At which biaxial strain in the (001) plane does the minimum direct gap of Si5SnC6 (Pm) come to 1.89 eV, within 0.01 eV? Runs with GFN1-xTB in tblite 0.8.0 were made to find out. Only the settings -1.5, -0.75, 0, +0.75 and +1.5 % were available for the runs.

The first run, at 0 %, gave 1.85 eV. The value was too low. With only one run, the direction was unknown, so a second run followed at +0.75 %, giving 1.89 eV. The value lay within the tolerance, which ended the search.